At what strain along [010] under uniaxial stress does GeSnO4 (Cmmm) get a minimum direct gap of 0.87 eV, within 0.01 eV? Calculations with PBEsol in GPAW answer that. Keep in mind that calculations could only be done for -1.2, 0, +1.2 and +2.4 %.

First try: +1.2 %, which gives 0.92 eV. That is too high, and one run doesn't show which way to go, so the second run is at −1.2 %. It gives 1.02 eV. Linearly, the last two runs point to about +2.4 %. I used +2.4 %, the nearest setting, and got 0.87 eV. With that, the target is met within tolerance and no further runs are needed.